The question is which of 10 crystals of two elements has a maximum atomic spin moment of 0.50 μB, within 0.07 μB. We calculate the maximum atomic spin moment one candidate at a time, with PBE in VASP. The crystal structures were relaxed beforehand with PBEsol.

From earlier calculations we already know the density of states near the Fermi level of every candidate. They are collected here.

| candidate | structure | DOS within 0.2 eV of the Fermi level (states/eV per atom) |
|---|---|---|
| Fe7Co | Cmmm | 0.861 |
| FeO | rock salt | 0.652 |
| VSi3 | Pm-3n | 0.562 |
| CoCu4 | C2/m | 0.712 |
| TiAu | Pmma | 0.938 |
| Fe2N3 | P-3m1 | 0.406 |
| NiPt2 | CdI2 type | 1.452 |
| CoCu2 | C2/m | 0.814 |
| MnCo2 | I4/mcm | 1.043 |
| Ni2Pd | P-3m1 | 1.621 |

In earlier results for crystals of two elements, the density of states near the Fermi level and the maximum atomic spin moment mostly move in opposite directions: a higher density of states near the Fermi level tends to come with a smaller maximum atomic spin moment. This informs which candidate we take.

We start with CoCu4, which gives 1.37 μB. That is too high, so we turn to a crystal with a higher density of states near the Fermi level: TiAu, whose density of states near the Fermi level is 0.938 states/eV per atom. It gives 0.53 μB. That settles it: TiAu, at 0.53 μB, meets the target after two runs.